Target: a mean nearest-neighbour distance of 2.8034 Å for Ta (bcc), within 0.0090 Å. I vary the thickness of a film with (111) faces and calculate with PBE, using the unnamed plane-wave code. Runs are possible at 4.8, 10.5, 16.3 and 22 Å only.

At 16.3 Å the result is 2.7821 Å.

Too low, direction unknown. I try 22 Å and get 2.8058 Å. That meets the target of 2.8034 Å, and I end the search.